Target: a Debye temperature of 445.38 K, within 20.00 K, among 9 crystals of space group R3. Calculations run one candidate at a time, with PBE in the unnamed plane-wave code.

Known mean atomic mass of each candidate:

\begin{tabular}{lr}
\hline
candidate & mean atomic mass (u) \\
\hline
Ge3Sn3N8 & 49 \\
Al3GaSe6 & 62 \\
HfTiNi2O6 & 44 \\
Al3GaS6 & 34 \\
Al3GaO6 & 25 \\
Sc3Ga2InN6 & 39 \\
Li2NbBiO6 & 41 \\
Al3InO6 & 29 \\
Sc2AlGaO6 & 28 \\
\hline
\end{tabular}

For crystals of space group R3, earlier calculations found a lower Debye temperature mostly where the mean atomic mass is higher. The next candidate is picked on that basis.

The first candidate is Al3GaO6. Its Debye temperature comes out as 842.07 K. The value lies above the target. A higher mean atomic mass is called for, and Ge3Sn3N8, at 49 u, gives 435.23 K. Found after two runs: this crystal is within the tolerance of the target value.